This section searches 8 crystals of space group Cmmm that contain boron for one with a density of 5.8 g/cm³ within 0.2 g/cm³. Each candidate's density is calculated in turn with r2SCAN, using VASP 6.6.1. The candidates, with their previously known mean atomic masses, are these:

```
candidate   mean atomic mass (u)
V2AlB2                        30
Mn2AlB2                       32
Hf3TiB4                       78
AlInFe4B4                     41
Lu2Co5RuB4                    66
Mn4AlInB4                     40
AlRe2B2                       84
Cr2AlB2                       31
```

For crystals of space group Cmmm that contain boron, previous results indicate that the density is mostly higher where the mean atomic mass is higher, and the search makes use of this.

Mn4AlInB4 is taken first, and its density is 6.4 g/cm³. This is too high, so a crystal with a lower mean atomic mass comes next: Mn2AlB2, whose mean atomic mass is 32 u. It gives 5.9 g/cm³. The result is within tolerance of the target, which identifies this as the crystal sought.